Which of these 16 crystals that contain aluminium has a density of 4.102 g/cm³, within 0.100 g/cm³? We find out by calculating density for one candidate after another with LDA in CP2K. Here's the mean atomic mass of each candidate, which we already know:

```
candidate             mean atomic mass (u)
Al5GaP6 (Pmm2)                          33
Al2Mo (antifluorite)                    50
ScAlBN3 (P3m1)                          21
Al2GaP3 (P3m1)                          36
AlGaIn4Se3S3 (Cm)                       74
InAlN2 (Cm)                             42
Y2ScAlN4 (C2/m)                         38
GaAl3N4 (Cm)                            26
ScAl3N4 (P-43m)                         23
AlGaAg2S4 (I-4)                         55
Al4SbAs3 (P3m1)                         57
Al5InSbAs5 (Pm)                         62
TiAl4Co2 (Cm)                           39
GaAlN2 (Pmc2_1)                         31
Al2GaB3P3N3 (P-62m)                     24
AlGa2Sb4As (P-4m2)                      91
```

So to pick the next candidate, we lean on what earlier results show for crystals that contain aluminium: those with a higher mean atomic mass mostly have a higher density. Starting with AlGaAg2S4, the result is 4.506 g/cm³. The value being too high, the search turns to Al2Mo, which has a lower mean atomic mass (50 u). Its calculated value is 4.715 g/cm³. So Al2Mo took us further from the target, even though mean atomic mass said otherwise. Mean atomic mass is only a rough guide, and the search continues. Since the result is above the target, we pick Y2ScAlN4 with its lower mean atomic mass of 38 u. That gives 5.394 g/cm³. So Y2ScAlN4 took us further from the target, even though mean atomic mass said otherwise. Mean atomic mass is only a rough guide, and the search continues. Since the result is above the target, we pick ScAlBN3 with its lower mean atomic mass of 21 u. That gives 3.505 g/cm³. The linear estimate from the last two results says mean atomic mass should be about 26 u. We take GaAl3N4, with 26 u, the closest left, and get 4.115 g/cm³. So this is the crystal we were looking for.